### Finding a target minimum direct gap among crystals of space group C2/m that contain oxygen

This search goes through 13 crystals of space group C2/m that contain oxygen, calculating the minimum direct gap of each in turn with HSE06 in VASP, until one reaches 2.402 eV within 0.200 eV. Prior to these calculations, PBEsol was used to relax the structures.

For guidance, the known mean atomic mass of each candidate appears in the following table.

\begin{tabular}{lr}
\hline
candidate & mean atomic mass (u) \\
\hline
Zn2SbAsO7 & 39.95 \\
Si3SnO8 & 27.58 \\
Ti3SiO8 & 24.97 \\
Bi4PClO4 & 96.63 \\
Bi4PIO4 & 105.78 \\
Ba2LaNbO6 & 60.25 \\
Bi4INO4 & 104.08 \\
Sn2OF5 & 43.55 \\
Al3InO6 & 29.18 \\
Bi4PBrO4 & 101.08 \\
TiZnO3 & 32.25 \\
MgBi2O6 & 59.81 \\
Ba2LaVO6 & 56.05 \\
\hline
\end{tabular}

For crystals of space group C2/m that contain oxygen, a higher mean atomic mass has mostly gone with a smaller minimum direct gap in earlier results. The choice is guided by that.

1. Starting with TiZnO3 gives 5.285 eV.
2. Too high. Turning to a higher mean atomic mass, the next candidate is Bi4PClO4 (96.63 u), which gives 0.898 eV.
3. Too low. Turning to a lower mean atomic mass, the next candidate is Ba2LaNbO6 (60.25 u), which gives 4.748 eV.

Outcome: no crystal found. The results and the guiding rule point to a mean atomic mass between 60.25 u and 96.63 u for the wanted crystal, with 2.402 eV as the aim, yet no untried candidate lies in that interval. Runs made: three runs. Closest result: 0.898 eV, for Bi4PClO4.